Using SevenNet at the SevenNet-l3i5 level, we search for the share of Al replaced by Ga that brings the Poisson's ratio of MgAl2O4 (spinel) to 0.2829 within 0.0020. We considered exclusively the values 0, 25, 50, 75 and 100 %.

The first run, at 50 %, gives 0.2945.

Above target after one run, the search continues at 75 %, with a result of 0.3023.

Going back the other way to 25 % gives 0.2865.

Further along, at 0 %, the result is 0.2787.

Although the target of 0.2829 falls between the results for 0 % and 25 %, neither neighbouring setting is within the tolerance. The nearest result, 0.2865, comes from 25 %. Interpolating linearly gives an estimate of about 13 %.